Which of 11 crystals of two elements has an effective electron mass of 1.76 mₑ, within 0.02 mₑ? To find out, the effective electron mass is calculated with PBEsol in VASP 6.6.1, one candidate at a time. Each candidate's band gap has been calculated before, and those values are collected below.

```
candidate	band gap (eV)
In2Se3 (P6_1)	1.0
CsCl (CsCl type)	5.2
Al2Se3 (R3)	1.1
Li3P (P6/mmm)	0.9
CO2 (C222_1)	6.9
MgO (P4_2/mnm)	3.4
CaS (P6_3/mmc)	2.6
Li2S3 (Cmc2_1)	1.4
MgS (P6_3mc)	3.3
Na3P (P6_3/mmc)	0.4
KH (rock salt)	3.2
```

In earlier calculations on crystals of two elements, a larger band gap has mostly been accompanied by a larger effective electron mass, which gives the search a sensible direction. For MgO, the first crystal tried, the result is 0.35 mₑ. Since the value is below the target, the search moves to a crystal with a larger band gap, namely CO2 (6.9 eV), which gives 1.75 mₑ. That falls inside the tolerance, so this is the crystal the search set out to find.